# Finding a given volume per atom among crystals of space group Imm2

The target is a volume per atom of 25.86 Å³, within 0.50 Å³, among 9 crystals of space group Imm2. Each candidate's volume per atom is calculated in turn with SevenNet-l3i5 in SevenNet. The candidates and their known mean atomic masses are as follows.

```
candidate   mean atomic mass (u)
Ag7AuSn                    119.0
Ba3SrNi4O8                  53.9
SrCaNb2O6                   41.0
Zn5TeSe3S                   72.3
Nb2WCN2                     68.3
Ga4InP5                     54.9
In3As2P                     87.5
BaSr3Ni4O8                  47.7
ZnCdHgS3                    79.1
```

In earlier results for crystals of space group Imm2, the volume per atom was mostly larger where the mean atomic mass was higher. I took this as the guide for the search.

1. The first candidate is BaSr3Ni4O8, with a volume per atom of 14.58 Å³.
2. That is too low, so the next candidate has a higher mean atomic mass: In3As2P, at 87.5 u. It gives 28.59 Å³.
3. A straight line through the last two results puts the target at a mean atomic mass of about 79.7 u. Of those left, ZnCdHgS3 comes nearest (79.1 u), and it gives 24.36 Å³.

After three runs, I have stopped the search with nothing found. The results and the search rule put the mean atomic mass of the wanted crystal between 79.1 u and 87.5 u, with 25.86 Å³ as the aim, but no candidate left untried lies in that interval. The closest was ZnCdHgS3, with 24.36 Å³.